The pressure at which Ir (fcc) attains a Drude plasma energy of 10.580 eV, within 0.010 eV, is sought through calculations with PBE in VASP. The runs are restricted to 0, 2.5, 5 and 7.5 GPa.

A first calculation at 5 GPa yields 10.511 eV.

The value is too low, and one run does not show which way to go, so 2.5 GPa is tried next: 10.444 eV.

A straight line through the last two runs reaches the target at about 7.6 GPa, and the nearest available setting, 7.5 GPa, gives 10.575 eV.

The result matches the target of 10.580 eV within the tolerance, so the search ends after three runs.

The following table lists all runs in chronological order.

```
pressure (GPa)	Drude plasma energy (eV)
5	10.511
2.5	10.444
7.5	10.575
```